## Finding the share of As replaced by Sb at which In4As3P (P-43m) reaches a target formation energy

The task is to find the share of As replaced by Sb at which In4As3P (P-43m) has a formation energy of -0.15 eV/atom, to within 0.01 eV/atom. Calculations with PBE, performed in VASP 6.6.1, provide the answer. The setup permits calculations at 0, 33.3, 66.7 and 100 %, and no other values can be chosen.

At 33.3 %, the calculation yields -0.18 eV/atom. The result falls short of the target. With only one run, the direction is not yet known, so 100 % is tried next, giving -0.12 eV/atom. A linear estimate from the last two runs places the target near 67 %. We therefore run at 66.7 %, the closest setting available, and obtain -0.14 eV/atom. This result lies within the tolerance of the target, and the search ends here.